The search concerned 12 crystals that contain potassium. A minimum direct gap of 2.0 eV, with a tolerance of 0.2 eV, was to be found, and the candidates were calculated one at a time at the HSE06 level with VASP. The crystal structures had been relaxed beforehand with PBE. The mean atomic mass was available for every candidate in advance and is tabulated below.

```
candidate  structure  mean atomic mass (u)
K2PdAs2         Cmcm                  66.9
K2SiF6         Fm-3m                  24.5
KZr2BiO6        Pmm2                  52.7
KCaCO3F        P-6m2                  22.6
KScSn2O6        Amm2                  41.7
K2SnCl6       P4/mnc                  45.5
KBr        CsCl type                  59.5
KCdCl3          Pnma                  51.6
KLaHf2O6      P4/mmm                  63.1
K2PdC2         P-3m1                  41.7
RbKAu2       Heusler                 129.6
KMgSb         P4/nmm                  61.7
```

The selection is guided by earlier results for crystals that contain potassium, in which a higher mean atomic mass mostly went with a smaller minimum direct gap.

The first candidate was K2SiF6, for which a minimum direct gap of 9.5 eV was obtained.

Since the last result was too high, a candidate with a higher mean atomic mass was taken. For RbKAu2 (129.6 u), 1.8 eV was obtained.

This crystal is therefore the one that was sought, and the search is ended.